Here the question is which of 11 crystals of space group P1 that contain tin reaches a band gap of 0.727 eV within 0.100 eV, answered by calculating one candidate at a time with r2SCAN in VASP 6.6.1. For every crystal, the structure entering these calculations had first been relaxed with PBEsol. The mean atomic mass is already known for every candidate and is listed below.

| candidate | mean atomic mass (u) |
|---|---|
| Si4SnC | 40.5 |
| Si3Sn | 50.7 |
| Sn6TeSe3S4 | 86.1 |
| HfSiSnO6 | 46.8 |
| Si22GeSn | 33.7 |
| Mg4Si2GeSnN8 | 28.5 |
| HfSi2Ge2SnN8 | 43.6 |
| Si8GeSn | 41.6 |
| Na8GeSnO6 | 29.5 |
| Si20Ge2SnPb | 43.0 |
| SiSn3 | 96.1 |

Earlier results for crystals of space group P1 that contain tin show that those with a higher mean atomic mass mostly have a smaller band gap. This trend guided the choice of candidates.

1. Calculation starts with Si4SnC, which gives 0.196 eV.
2. Below target. Next is Si22GeSn, chosen for its lower mean atomic mass (33.7 u), with the result 0.673 eV.

Because this result lies within the tolerance, this crystal is the one sought, identified after two runs.